## Screening of crystals that contain indium for a target minimum direct gap

The search covers 12 crystals that contain indium, with the aim of finding a minimum direct gap of 0.37 eV (tolerance 0.03 eV). Candidates were calculated one after another with PBE+D3 in Quantum ESPRESSO 7.5. The structures used in these calculations had previously been relaxed with PBE+D3(BJ).

The candidates and their known values of mean atomic mass are given in the table below.

```
candidate   structure  mean atomic mass (u)
InSe              R3m                 96.90
InCuCl4          R-3m                 53.36
Ga2In2SeS3       P3m1                 68.03
InS              C2/m                 73.44
In4Se3S          P3m1                 91.03
Ga3InTe4         P3m1                104.30
InTe            P-6m2                121.21
Ga3InSe3S        P3m1                 74.12
InBiTeSe2         R3m                121.87
GaInSe2        P6_3mc                 85.62
InS          P6_3/mmc                 73.44
InTe         P6_3/mmc                121.21
```

Among crystals that contain indium, a higher mean atomic mass has mostly gone with a smaller minimum direct gap in earlier results, and the selection was made accordingly.

First, InS (P6_3/mmc) was calculated. The result is 0.78 eV.

Since the value exceeds the target, Ga3InTe4 was taken next because of its higher mean atomic mass of 104.30 u. The result is 0.27 eV.

From a straight line through the previous two results, the target corresponds to a mean atomic mass of about 98.25 u. InSe, at 96.90 u, is nearest among those left. Its result is 0.28 eV.

The result is too low. The next candidate, In4Se3S, has a lower mean atomic mass (91.03 u) and gives 0.39 eV.

The result matches the target of 0.37 eV within the tolerance, so this is the crystal sought.